The goal is a transverse strain of 0.57 % for YMo4N5 (P4/mmm), within 0.10 %. We look for the strain along [001] under uniaxial stress that gives it. The runs use PET-OMAD-S in UPET 0.3.1. The catch is that runs exist for -3, -1.5, +1.5 and +3 % and for nothing in between.

First try: -3 %. That gives 1.19 %.

The value came out too high. What we know is that a crystal that is stretched in one direction usually shrinks across it. So -1.5 % is the sensible next step. It gives 0.62 %. That is close enough to the target. The search took two runs.